Finding a crystal with a given substitution energy among tin-doped crystals

Here is the question. Which of these 13 tin-doped crystals has a substitution energy of 6.547 eV, within 0.100 eV? We calculate the substitution energy one candidate at a time, with r2SCAN in the unnamed code. The table below lists the change in volume per atom for each candidate. These values come from earlier calculations.

```
candidate   crystal structure                      defect  change in volume (%)
MgZn4O5                I4/mmm  Sn-doped, cell of 50 atoms                  2.96
MnBi2Se4                 C2/m  Sn-doped, cell of 28 atoms                 -1.06
GaInN2                     Cm  Sn-doped, cell of 36 atoms                  2.28
GaCuHg2Se4                I-4  Sn-doped, cell of 40 atoms                  1.92
NbAlRu2               Heusler  Sn-doped, cell of 32 atoms                  1.07
AlGa3P4                 P-43m  Sn-doped, cell of 32 atoms                  1.31
In2O3                    R-3c  Sn-doped, cell of 40 atoms                  0.59
Sc2AlGaO6                  R3  Sn-doped, cell of 40 atoms                  2.31
LiAlO2               P4_12_12  Sn-doped, cell of 32 atoms                  4.44
Bi2TeO2                I4/mmm  Sn-doped, cell of 25 atoms                  0.97
BiAsSe                   Pnma  Sn-doped, cell of 24 atoms                  0.54
CrBO3                    R-3c  Sn-doped, cell of 40 atoms                  3.42
Al6Ge5                   R-3c  Sn-doped, cell of 44 atoms                  1.30
```

Earlier results give us a hint for tin-doped crystals. Those with a larger change in volume per atom mostly have a higher substitution energy as well. We let this guide the choice. The search begins with Sn-doped GaCuHg2Se4. Its substitution energy is 1.401 eV. Below target. We go to Sn-doped LiAlO2, with its larger change in volume per atom of 4.44 %, and get 6.541 eV. That is close enough to the target. This crystal is the one, and it took two runs to find.